# Searching crystals that contain zirconium for a desired formation energy

The question here is which of 16 crystals that contain zirconium has a formation energy of -1.686 eV/atom to within 0.100 eV/atom. We calculate the formation energy candidate by candidate with PBE, using Quantum ESPRESSO 7.5.

Earlier calculations give the mean nearest-neighbour distance for every candidate, as summarised in the following table.

| candidate | mean nearest-neighbour distance (Å) |
|---|---|
| CaZrO3 (P4mm) | 2.09 |
| ZrHf2TiN4 (P2/m) | 2.24 |
| Sr4Zr2SnPbO12 (P4/m) | 2.20 |
| BaZr2PbO6 (I-42m) | 2.24 |
| Sr2ZrNbO6 (P4/mmm) | 2.22 |
| SrZrAu2Se4 (Imm2) | 2.65 |
| BaSr3Zr4O12 (Pm) | 2.21 |
| ZrWN2 (P-3m1) | 2.23 |
| Zr3N2 (R3m) | 2.27 |
| ZrInCoAu (P4mm) | 2.79 |
| ZrAgS2 (R3m) | 2.64 |
| CaZrRuPbO6 (F-43m) | 2.16 |
| ZrRu (CsCl type) | 2.83 |
| Zr2VCN2 (P3m1) | 2.21 |
| ZrNb4C2N3 (R-3m) | 2.22 |
| ZrC (zinc blende) | 2.20 |

In earlier results for crystals that contain zirconium, candidates with a larger mean nearest-neighbour distance mostly also had a higher formation energy, so we let the mean nearest-neighbour distance steer the search.

For CaZrO3, the first candidate, we obtain -3.158 eV/atom. Being below the target, this calls for a candidate with a larger mean nearest-neighbour distance. Zr3N2, at 2.27 Å, gives -1.370 eV/atom. This is too high, so we turn to a crystal with a smaller mean nearest-neighbour distance: Sr4Zr2SnPbO12, whose mean nearest-neighbour distance is 2.20 Å. It gives -2.615 eV/atom. To bring the result up, we pick a crystal with a larger mean nearest-neighbour distance, namely ZrHf2TiN4 (2.24 Å), and obtain -1.716 eV/atom. This is within the tolerance of the target value, so this crystal is the one we were looking for, found after four runs.